The aim of this numerical experiment is to find, among 10 crystals of space group P-42m, one whose volume per atom is 38.577 Å³ within 0.500 Å³. The volume per atom is calculated with PBE in GPAW 26.7.0, one candidate at a time. For every candidate the mean atomic mass is known in advance, and it is given in the table below.

| candidate | mean atomic mass (u) |
|---|---|
| Zr3HfO8 | 48.3 |
| Zr3HfSe8 | 90.3 |
| B4BiSbAs2 | 65.5 |
| MgZn2CdO4 | 41.4 |
| Li2HgI4 | 103.2 |
| Zr2HfTiSe8 | 86.7 |
| Zr3HfS8 | 59.1 |
| AlGa2InAs4 | 72.6 |
| Si14GeSn | 36.5 |
| Si6GeSn | 45.0 |

The choice of candidate follows a trend seen in earlier results for crystals of space group P-42m: where the mean atomic mass is higher, the volume per atom is mostly larger as well.

We begin with Zr3HfS8, and the calculation gives 20.635 Å³. This is too low, so the next candidate should have a higher mean atomic mass. We choose Li2HgI4, whose mean atomic mass is 103.2 u, and obtain 38.668 Å³. The crystal therefore matches the target within the tolerance and is the one the search was looking for.